Finding the pressure that gives HfAu2 (I4/mmm) the wanted density

The aim is to find the pressure at which HfAu2 (I4/mmm) reaches a density of 18.046 g/cm³, to within 0.040 g/cm³. We use PBEsol calculations, run in VASP. We can only run the calculation at 0, 2, 4 and 8 GPa.

At 0 GPa, the first run gives 17.736 g/cm³.

With the value too low at this point, the physics helps: pressure raises the density. Following that, the next setting is 4 GPa, which gave 18.122 g/cm³.

With the target between the values at 0 GPa and 4 GPa, a run at 2 GPa, which sits between them, is the obvious next step. It gives 17.933 g/cm³.

The target of 18.046 g/cm³ lies between the results for 2 GPa and 4 GPa, which are neighbouring settings, but neither is within the tolerance. The closer one is 4 GPa, with 18.122 g/cm³. A straight line between the two results reaches the target at about 3.2 GPa.